Which of 14 crystals of four elements has a mean nearest-neighbour distance of 2.17 Å, within 0.04 Å? To find out, I calculated the mean nearest-neighbour distance with MACE-MPA-0 in MACE for one candidate after another. The table below gives the known mean atomic mass of every candidate.

| candidate | structure | mean atomic mass (u) |
|---|---|---|
| HfTi2Si3O12 | P1 | 31 |
| Co3Ag5PdSn3 | P3m1 | 98 |
| SrMgCuAs2 | P3m1 | 65 |
| VWMoC | P3m1 | 86 |
| Na2BeSiO4 | Pc | 18 |
| Mg3Zn4CdSe8 | Pm | 67 |
| BaCaSn2O6 | Amm2 | 51 |
| K4BiSbO5 | Amm2 | 52 |
| In2Ag8AuSb | Amm2 | 118 |
| Al2Ni2Cu3Ag3 | Pm | 69 |
| FeCoNiPt | P4/mmm | 92 |
| LiTiCo6C2 | P4/mmm | 43 |
| Zr3RuW2Si3 | Amm2 | 92 |
| Cr2WMoN4 | P-3m1 | 55 |

I chose candidates using a trend from earlier results for crystals of four elements. Within this group, a higher mean atomic mass is mostly accompanied by a larger mean nearest-neighbour distance. For the first candidate, Al2Ni2Cu3Ag3, I obtained 2.58 Å. Too high. I picked LiTiCo6C2 next, with a lower mean atomic mass of 43 u, and obtained 2.01 Å. The last two results place the target at a mean atomic mass of about 50 u on a straight line. Nearest among the remaining crystals is BaCaSn2O6 (51 u), which gave 2.17 Å. This crystal is the one I was looking for, so the search ends here.